**Selecting one of the films that contain magnesium by its ionisation energy**

Out of 10 films that contain magnesium we seek one whose ionisation energy is 4.6 eV to within 0.1 eV, computing the ionisation energy for one candidate at a time with r2SCAN in VASP. The structures used here had been relaxed beforehand with a different method, PBEsol. For each candidate, the table lists the band gap obtained in earlier calculations.

\begin{tabular}{lrrr}
\hline
candidate & crystal structure & film & band gap (eV) \\
\hline
KMg3Tl2Bi3(100) & – & 7 Å, Tl at the surface & 0.5 \\
Mg3Te2S(11-20) & P3m1 & 10.9 Å & 2.8 \\
Mg2SeS(11-20) & R-3m & 7.5 Å & 2.1 \\
MgWO4(001) & P2/c & 9.9 Å & 3.6 \\
Mg5SeS4(11-20) & R3m & 6.0 Å & 3.5 \\
Mg2Cd3O5(110) & – & 9 Å, Mg at the surface & 1.3 \\
MgS2(11-20) & R-3m & 5.9 Å & 1.5 \\
MgS(001) & rock salt & 15.5 Å & 3.5 \\
Mg3P2(11-20) & P-3m1 & 8.3 Å & 1.4 \\
MgZnSeS(11-20) & R3m & 10.0 Å & 2.9 \\
\hline
\end{tabular}

For films that contain magnesium, earlier results suggest that the band gap and the ionisation energy mostly rise together. Candidates with a larger band gap are therefore expected to have a higher ionisation energy.

1. We start with MgS(001). Its ionisation energy comes out as 5.7 eV.
2. The result lies above the target, which points to a smaller band gap. The next candidate is Mg2SeS(11-20), with 2.1 eV, and it gives 5.4 eV.
3. The value is too high. We move to a smaller band gap and take Mg3P2(11-20) (1.4 eV), which gives 4.5 eV.

That is within the tolerance, so this is the crystal the search was meant to find.